The task was to set the strain along [11-20] under uniaxial stress so that LiTiSnBiO6 (R3) had a minimum direct gap of 2.720 eV, within 0.005 eV. Calculations with r2SCAN in the unnamed plane-wave code answered it. The available settings were 0, +0.75, +1.5 and +2.25 %. No others could be used.

We started at 0 %. The result was 2.616 eV. The first run had used the setting at one end of the range. Its result was too low. Only settings on one side were left. The next was +1.5 %. It gave 2.692 eV.

From the last two runs, a straight line gave about +2.05 %. We took +2.25 %, the closest available. It gave 2.723 eV. That met the tolerance. The search was over after three runs.

All runs described above are collected here, in the order in which they were done.

```
strain (%)  minimum direct gap (eV)
0                             2.616
1.5                           2.692
2.25                          2.723
```